# The density of Mo4SeS7 (Cm) as a function of biaxial strain in the (100) plane

For Mo4SeS7 (Cm), which biaxial strain in the (100) plane brings the density to 5.49 g/cm³, give or take 0.01 g/cm³? We find out by running PBE+D3(BJ) in GPAW 26.7.0. Calculations can be done at -1.6, -0.8, 0, +0.8 and +1.6 % and at no other settings.

At +0.8 %, the first result is 5.34 g/cm³.

The current value is too low. From physics, stretching a crystal usually lowers its density, so the search moves on to -0.8 %. The result is 5.49 g/cm³.

That meets the target, so we stop after two runs.